Search among crystals of space group Pm-3m for a set shear modulus

The aim is to find, among 10 crystals of space group Pm-3m, one with a shear modulus of 32.9 GPa to within 3.0 GPa. Each candidate is calculated in turn with PBEsol in SIESTA 5.4.2. Earlier calculations give the mean nearest-neighbour distance of each candidate:

| candidate | mean nearest-neighbour distance (Å) |
|---|---|
| K3AgBr4 | 3.151 |
| Hf3TaC4 | 2.280 |
| Pb4TeS3 | 3.048 |
| CsK3F4 | 2.746 |
| ScAg3C | 2.331 |
| La3InSi | 3.039 |
| Rb4I3F | 3.541 |
| Ag3IO | 2.471 |
| Mn3PdN | 2.096 |
| La3ZrO | 2.716 |

In earlier results for crystals of space group Pm-3m, the mean nearest-neighbour distance and the shear modulus mostly moved in opposite directions, with a larger mean nearest-neighbour distance matching a lower shear modulus. This informs which candidate comes next.

The first result, for Rb4I3F, is 6.2 GPa.

Since the value is below the target, we turn to K3AgBr4, with a smaller mean nearest-neighbour distance of 3.151 Å. It returns 8.9 GPa.

To raise the value, the next candidate has a smaller mean nearest-neighbour distance. This is La3InSi at 3.039 Å, giving 22.7 GPa.

Too low. The next choice is CsK3F4, whose mean nearest-neighbour distance of 2.746 Å is smaller, and its result is 16.9 GPa.

CsK3F4 did not follow the expected trend: its result lies further from the target. Other factors besides the mean nearest-neighbour distance matter, and the search continues. Since the value is below the target, we turn to La3ZrO, with a smaller mean nearest-neighbour distance of 2.716 Å. It returns 34.9 GPa.

This crystal falls within the tolerance and is therefore the match. The search took five runs.